The task is to find which of 10 crystals that contain bromine has a maximum zone-centre phonon frequency without LO shift of 392.52 cm⁻¹, within 9.00 cm⁻¹. The maximum zone-centre phonon frequency without LO shift is calculated for one candidate at a time with LDA in Quantum ESPRESSO 7.5. The mean atomic mass is already known for every candidate and is listed below.

```
candidate           mean atomic mass (u)
NaBr2F (P4/mmm)                     50.4
Y3C2Br (P-3m1)                      61.8
Sr2IBr3 (P-6m2)                     90.3
RbBr (CsCl type)                    82.7
CuBr (zinc blende)                  71.7
NaBrF (I4/mmm)                      40.6
CsBr2F (P4/mmm)                     77.9
LiBr (rock salt)                    43.4
Li5Br2Cl3 (R-3m)                    30.1
MgSn2Br6 (P-31m)                    82.3
```

Among crystals that contain bromine, a higher mean atomic mass has in earlier results mostly gone with a lower maximum zone-centre phonon frequency without LO shift, and the selection is made accordingly.

The first calculation, for MgSn2Br6, yielded 220.50 cm⁻¹.

The result falls short of the target. The next candidate is therefore NaBr2F, whose mean atomic mass is lower at 50.4 u. Its result was 292.27 cm⁻¹.

The value lies below the target. The next calculation was for Li5Br2Cl3, which has a lower mean atomic mass (30.1 u), and the result was 397.27 cm⁻¹.

This identifies the crystal in question, and no further candidates were examined.